The question here is at which share of Ga replaced by Al the band gap of Ga3InO6 (R3) reaches 4.714 eV, within 0.080 eV. I answered it with HSE06@PBE calculations in GPAW 26.7.0. These calculations start from structures that had already been relaxed with PBEsol. We were limited to runs at 0, 33.3, 66.7 and 100 %.

The first run, at 33.3 %, gives 4.316 eV. The first result is too low. It is not yet clear which way to go. To find out, a run at 0 % follows. It gives 3.776 eV.

I drew a straight line through the last two results. It meets the target at about 58 %. The nearest setting is 66.7 %, which gives 4.761 eV. This is within the tolerance. The search is complete.